# Which biaxial strain in the (0001) plane gives InAlN2 (R-3m) the density we want?

For InAlN2 (R-3m), which biaxial strain in the (0001) plane gives a density of 6.662 g/cm³, within 0.005 g/cm³? I find out by running CHGNet 0.3.0+D3(BJ) calculations in the chgnet package. I can only run the calculations at -0.5, 0, +0.5 and +1 %, so the answer must be picked from these settings.

Starting at 0 %, I obtain 6.699 g/cm³. With the value too high, I look at what we know: stretching a crystal usually lowers its density. This points me to +1 %, and that run gives 6.633 g/cm³. The linear estimate from the last two runs is about +0.56 %. I use +0.5 %, the nearest available setting, which gives 6.664 g/cm³. This is within the tolerance of the target, so I stop here after three runs.

Here are all of these runs in one table, in the order I carried them out.

```
strain (%)  density (g/cm³)
0                     6.699
1                     6.633
0.5                   6.664
```